Debye temperature of MgTe (wurtzite) as a function of share of Te replaced by S

At which share of Te replaced by S does the Debye temperature of MgTe (wurtzite) equal 195.2 K, within 9.0 K? r2SCAN calculations in VASP 6.6.1 are used to answer this. Runs are available at 0, 25, 50, 75 and 100 % and at no intermediate or further settings.

The run at 100 % is the first and gives 377.7 K. With the first run at the edge of the range giving too high a value, the search could only move in one direction. 50 % was therefore used next and gave 250.6 K. The straight line through the two most recent results crosses the target at about 28 %. At 25 %, the nearest setting available, the result is 220.0 K. A linear estimate from the last two results gives about 5 %. The closest setting that can be used is 0 %, and it gives 196.0 K. Since this is close enough to 195.2 K, the search is complete.